**Searching oxygen-doped crystals for a wanted substitution energy**

To find which of 12 oxygen-doped crystals has a substitution energy of -1.4 eV, within 0.1 eV, we run PBEsol calculations in Quantum ESPRESSO 7.5 on one candidate at a time.

From earlier calculations we already know the change in volume per atom for each candidate:

```
candidate  crystal structure                     defect  change in volume (%)
Na2Mn2AsP               P4mm  O-doped, cell of 24 atoms                   1.1
NbN                  WC type  O-doped, cell of 36 atoms                   0.1
ZrTiCN                   R3m  O-doped, cell of 28 atoms                   0.2
YSc2AlN4                  Cm  O-doped, cell of 32 atoms                  -0.7
Sc5AlN6                 P2/m  O-doped, cell of 24 atoms                  -0.5
Hf3Ge3N8                  R3  O-doped, cell of 28 atoms                   2.0
Ti2N                P4_2/mnm  O-doped, cell of 24 atoms                  -0.1
NbMoCN                  P3m1  O-doped, cell of 36 atoms                  -0.3
Hf2TiN3                 Immm  O-doped, cell of 30 atoms                   0.0
VB2                   P6/mmm  O-doped, cell of 24 atoms                   2.4
TaNbN                   P31m  O-doped, cell of 27 atoms                   0.2
ScN                rock salt  O-doped, cell of 32 atoms                  -0.4
```

For oxygen-doped crystals, earlier results suggest that the substitution energy is mostly higher when the change in volume per atom is larger. We let this guide the search.

Candidate one is O-doped NbN, and its substitution energy is -1.0 eV. This lies above the target. A crystal with a smaller change in volume per atom comes next, namely O-doped Ti2N (-0.1 %), and the result is -1.4 eV. O-doped Ti2N gives -1.4 eV, close enough to -1.4 eV, so the search ends here after two runs.